The question here concerns LiYS2O8 (Amm2): what pressure brings its band gap to 5.19 eV, give or take 0.02 eV? Calculations with LDA, carried out in Quantum ESPRESSO 7.5, provide the answer. A run is possible at each of 0, 5, 10 and 15 GPa, and these are the only settings we can use.

We begin at 5 GPa, where the calculation yields 5.13 eV. So far the value is below the target. To learn which way to go, we make a second run at 10 GPa, and it returns 5.24 eV. No available setting reaches the target. The two neighbouring settings 5 GPa and 10 GPa bracket 5.19 eV, yet both results miss it by more than the tolerance. Of these, 10 GPa comes closest with 5.24 eV, and a linear interpolation places the target at about 7.7 GPa.